## Screening crystals of space group C2/c for a target band gap

I have 13 crystals of space group C2/c to choose from, and I want one with a band gap of 7.0 eV within 0.2 eV. I compute the band gap for one candidate at a time, with HSE06 in VASP. Before these calculations, the structures had been relaxed with PBE. For every candidate I already have the mean atomic mass, given in this table.

| candidate | mean atomic mass (u) |
|---|---|
| V2O5 | 26.0 |
| RbFeTe2 | 99.1 |
| NbAg3O4 | 60.1 |
| NaAlSi2O6 | 20.2 |
| NaSbO2 | 44.2 |
| ZnGeO3 | 37.2 |
| VAg3O4 | 54.8 |
| CsFeTe2 | 111.0 |
| Nb2O5 | 38.0 |
| Li2CO3 | 12.3 |
| Ag2CO3 | 46.0 |
| NiH2SO5 | 19.2 |
| KFeTe2 | 87.5 |

To choose the next candidate, I relied on earlier results for crystals of space group C2/c: in these, a higher mean atomic mass mostly comes with a smaller band gap. First I calculated ZnGeO3, and the band gap is 3.9 eV. The value is below the target. I therefore chose Li2CO3, with its lower mean atomic mass of 12.3 u, and got 6.9 eV. This is the crystal I was looking for, so the search ends after two runs.